The question addressed here is which thickness of a hydrogen-capped film with (110) faces brings the electron affinity of SiC (zinc blende) to 2.68 eV, to within 0.04 eV, and it is answered by a series of HSE06@PBE calculations with GPAW. As a preliminary step, the crystal structures had been relaxed with PBE, and these structures were then used unchanged. Within the present set of calculations, the setting can take only the values 4.7, 7.8, 10.9 and 14 Å, and values in between are not accessible.

We begin at 14 Å, where the calculation yields 3.03 eV.

The extreme setting used in the first run produced a value that was too high, which leaves only one side of the range open. The run with 10.9 Å follows and gives 2.90 eV.

The last step went in the right direction but not far enough, so we continue further to 7.8 Å, which gives 2.67 eV.

The search thus ends at 7.8 Å, where the value of 2.67 eV agrees with the target within the tolerance. It took three runs.